We search 9 crystals that contain ruthenium for a density of 8.441 g/cm³, within 0.100 g/cm³, calculating one candidate at a time with MACE-MPA-0 in MACE 0.3.16. We already know the mean atomic mass of every candidate, as the table shows.

| candidate | mean atomic mass (u) |
|---|---|
| Ca2ScRuO6 (Fm-3m) | 32 |
| TiRuSi2 (Pmn2_1) | 51 |
| Pt3RuSi2Ge2 (Pm) | 111 |
| LiCuRu2O6 (R32) | 37 |
| LiCrRu2 (Heusler) | 65 |
| Sr2ZrRuO6 (Pmm2) | 46 |
| Al3NiIrRu (P3m1) | 72 |
| Co3RuSi3Ge (R3) | 54 |
| SrTaRu2Si2 (P4mm) | 88 |

Earlier results for crystals that contain ruthenium show that those with a higher mean atomic mass mostly have a higher density. We use this to guide the choice.

1. We begin the search with Al3NiIrRu and obtain 9.087 g/cm³.
2. We need a lower value, so we choose LiCrRu2, with a lower mean atomic mass of 65 u. Its result is 8.810 g/cm³.
3. A linear estimate from the last two results points to a mean atomic mass of about 56 u. We take Co3RuSi3Ge, at 54 u the closest remaining candidate, and obtain 7.652 g/cm³.

The three runs do not produce a match. We expect the wanted crystal to have a mean atomic mass between 54 u and 65 u, based on the results so far and the guiding rule, yet no untried candidate falls between these values. The closest result remains 8.810 g/cm³, for LiCrRu2.